# Finding the pressure that gives V (bcc) a chosen lattice parameter a

Our goal: tune the pressure until the lattice parameter a of V (bcc) comes to 2.930 Å, to within 0.003 Å. Each run is a PET-MAD-S 1.6 calculation done in UPET. Keep in mind that runs are possible only at 0, 2.5, 5, 7.5 and 10 GPa, and at no other setting.

At 2.5 GPa, our first calculation comes out at 2.977 Å. The value so far is too high. We know that pressure usually shortens the lattice parameters, so the next setting should be on the side this points to. That is 7.5 GPa, and it gives 2.940 Å.

The linear estimate from the last two runs is about 8.9 GPa. We take 10 GPa, the nearest setting we have, which gives 2.924 Å. The target lies between the results for 7.5 GPa and 10 GPa, which are neighbouring settings, but neither result is within the tolerance. The closest is 10 GPa, with 2.924 Å. A straight line between the two results reaches 2.930 Å at about 9.1 GPa.

The table below lists every run from this section, in the order we ran them.

| pressure (GPa) | a (Å) |
|---|---|
| 2.5 | 2.977 |
| 7.5 | 2.940 |
| 10 | 2.924 |